We asked at which pressure the lattice parameter a of AlP (zinc blende) reaches 5.4535 Å, to within 0.0020 Å, and answered this with PET-MAD-S 1.6 calculations in UPET. Only the settings 0, 0.5, 1 and 1.5 GPa are accessible in these calculations.

Starting at 0 GPa, we obtain 5.4759 Å. Our value is too high. We know that pressure usually shortens the lattice parameters, so the next setting to try is 0.5 GPa, and it yields 5.4646 Å. The linear estimate based on the last two runs is about 0.99 GPa. At 1 GPa, the nearest setting available, the result is 5.4536 Å. This value is close enough to the target of 5.4535 Å, and no further runs are needed.